We seek the biaxial strain in the (11-20) plane at which CoNiO2 (R-3m) has a density of 6.566 g/cm³. A deviation of 0.010 g/cm³ is accepted. The density is calculated with PBE, using VASP. Only the settings -2.4, -1.2, 0, +1.2 and +2.4 % can be computed. Values between them are not available.

A first calculation at 0 % yields 6.702 g/cm³. So far the result is too high. It is known that stretching a crystal usually lowers its density. The search therefore moves to +2.4 %. The value there is 6.565 g/cm³. This is within the tolerance. No further run is needed. If we interpolate between the runs, exactly 6.566 g/cm³ corresponds to about +2.38 %.